Data for Zn2AsBr (R3m): minimum direct gap against thickness of a film with (11-20) faces

The thickness of a film with (11-20) faces at which the minimum direct gap of Zn2AsBr (R3m) comes to 3.6 eV, within 0.1 eV, is sought. Calculations were performed with HSE06 in the unnamed code. Relaxation of the crystal structures had been carried out with LDA in advance. No settings other than 4, 6.1, 8.1 and 10.1 Å were considered in the calculations.

At 8.1 Å, the first run yields 2.1 eV. The result lies below the target. To find the direction, a second run is performed at 10.1 Å, which yields 1.7 eV. The last step went the wrong way, so 4 Å, on the other side, is taken next. It gives 3.6 eV. This value lies within the tolerance, so the search was concluded after three runs.